There are 11 elemental crystals to choose from. We want a net spin moment per atom of 1.84 μB, with a tolerance of 0.20 μB. VASP computes one candidate at a time with PBEsol. The table gives the volume per atom for each candidate. These values come from earlier calculations.

| candidate | structure | volume per atom (Å³) |
|---|---|---|
| Gd | fcc | 30.427 |
| Rh | bcc | 13.905 |
| Ni | Cmcm | 10.907 |
| Ti | Pm-3n | 16.619 |
| Fe | P4_132 | 10.775 |
| Pr | fcc | 22.687 |
| Co | Fd-3m | 10.937 |
| Sm | hcp | 34.448 |
| Co | hcp | 10.332 |
| Er | fcc | 30.311 |
| Co | P4_132 | 10.562 |

We limit the rule to elemental crystals. For these, earlier results show that a larger volume per atom mostly means a larger net spin moment per atom. The next candidate is chosen accordingly.

1. The first candidate is Fe. Its net spin moment per atom comes out as 1.62 μB.
2. This is too low. So a crystal with a larger volume per atom comes next. That is Co (Fd-3m), with a volume per atom of 10.937 Å³. It gives 1.70 μB.

This crystal meets the target of 1.84 μB. The search stops here.